## Step by step: setting the lattice parameter a of ZrN (rock salt) with the share of N replaced by C

For ZrN (rock salt), we want to find the share of N replaced by C at which the lattice parameter a comes to 4.6170 Å, within 0.0050 Å. We answer this with calculations using AM05 in SIESTA. To answer this, we work with a short list of settings: 0, 25, 50, 75 and 100 %. No other settings can be used for the runs.

As a starting point we choose 0 %, and the calculation gives 4.5589 Å. A value that is too low at an extreme setting narrows the search a good deal: only the settings on one side are left. Following this, we move on to 25 %. The calculation gives 4.5865 Å. The last two runs define a straight line, and that line reaches the target near 53 %. The closest setting on offer is 50 %. It gives 4.6157 Å. That result lies within the tolerance, and we can stop here. The search took three runs.